# Screening crystals of space group I4/mmm that contain sulfur for a target mean nearest-neighbour distance

The mean nearest-neighbour distance of 9 crystals of space group I4/mmm that contain sulfur is to be calculated with PET-OMat-S in UPET 0.3.1, one candidate at a time, until one meets 2.42 Å within 0.02 Å.

Each candidate's mean atomic mass, already known, appears in the table below.

| candidate | mean atomic mass (u) |
|---|---|
| Zr2Pb3S7 | 85.71 |
| ScCu2PS2 | 44.52 |
| Ge3SeS2 | 60.16 |
| Mg2CdSn2S5 | 55.87 |
| Sn3Se2S | 91.02 |
| In2AgS4 | 66.54 |
| Sn2Pb3S7 | 90.29 |
| Sr2Fe2S2OF2 | 45.01 |
| Pb5Se4S | 138.39 |

Among crystals of space group I4/mmm that contain sulfur, a higher mean atomic mass has mostly gone with a larger mean nearest-neighbour distance in earlier results, which helped direct the search.

The first calculation, for Sn2Pb3S7, yields 2.63 Å. The value exceeds the target, so the next candidate has a lower mean atomic mass. This is In2AgS4, with 66.54 u, and it gives 2.41 Å. The search thus ends with this crystal as the one that was sought.